Among 9 crystals that contain vanadium, we are looking for one with a volume per atom of 10.92 Å³, within 0.10 Å³. We compute the volume per atom for one crystal after another, using BEEF-vdW in VASP.

The table below gives the mean atomic mass of each candidate, which we know in advance.

| candidate | mean atomic mass (u) |
|---|---|
| TiTaVN3 (P-6) | 54 |
| Ta3VC4 (Pm-3m) | 80 |
| TiV2Si6 (C222) | 35 |
| VIr (Cmmm) | 122 |
| HfV2C3 (P-3m1) | 53 |
| V2O5 (C2/c) | 26 |
| VIr2W (Imma) | 155 |
| ZrTaVN3 (P-6) | 61 |
| V3CN2 (Immm) | 32 |

For crystals that contain vanadium, earlier results suggest that a higher mean atomic mass mostly goes with a larger volume per atom. That tells us which candidate to try. The first candidate is HfV2C3, which gives 10.16 Å³. This is below the target. The next crystal is Ta3VC4, whose mean atomic mass of 80 u is higher. It gives 10.79 Å³. With the value below the target, VIr is tried next for its higher mean atomic mass of 122 u. The result is 13.88 Å³. One thing to write down before we move on: this search finished without a hit. The rule we searched by and the numbers so far both point to a mean atomic mass between 80 u and 122 u, yet none of the candidates left untried has one in that range. Of everything we ran, Ta3VC4 came closest, at 10.79 Å³.